## Which biaxial strain in the (001) plane brings the mean nearest-neighbour distance of MgF2 (rutile) to its target value

The question for this part of the work was at what biaxial strain in the (001) plane the mean nearest-neighbour distance of MgF2 (rutile) comes to 2.011 Å, within 0.002 Å. We answered it with PBE calculations in VASP. The calculations could only be carried out at -2, -1, 0, +1 and +2 %, so the answer has to be read from these settings.

Our starting point was −2 %, where the calculation gave 1.971 Å. The value obtained so far was too low, and since stretching a crystal usually moves its atoms apart, the search moved to −1 %, which gave 1.990 Å.

A straight line through the last two runs reaches the target at about +0.1 %. The nearest available setting is 0 %, and the run there gave 2.010 Å. This lies within the tolerance, so the search ended here after three runs.